## Finding the pressure at which ZnO (wurtzite) reaches a target lattice parameter c

We want the pressure at which ZnO (wurtzite) has a lattice parameter c of 5.20 Å. A tolerance of 0.01 Å is allowed. The runs use PBEsol in VASP 6.6.1. Runs are possible only at 0, 2, 4 and 8 GPa.

Starting at 0 GPa gives 5.23 Å. So far the value is too high. Physics helps here: pressure usually shortens the lattice parameters. The next run therefore uses 4 GPa and gives 5.18 Å. The last two runs define a straight line. It meets the target at roughly 2.4 GPa. At 2 GPa, the nearest setting, we get 5.20 Å. This meets the target of 5.20 Å. The search took three runs.